**Adjusting the pressure to set the lattice parameter b of ReMo (Cmm2)**

Using PET-OMAD-S in UPET, we seek the pressure for which the lattice parameter b of ReMo (Cmm2) comes to 4.360 Å, allowing a tolerance of 0.002 Å. Only the settings 0, 3, 6 and 9 GPa were available for the calculations, and any answer must be drawn from them.

We begin at 0 GPa, which yields 4.385 Å. The value so far was too high. Because pressure usually shortens the lattice parameters, the next run used 6 GPa, which gave 4.359 Å. The value is therefore acceptable, and the search concludes after two runs in total.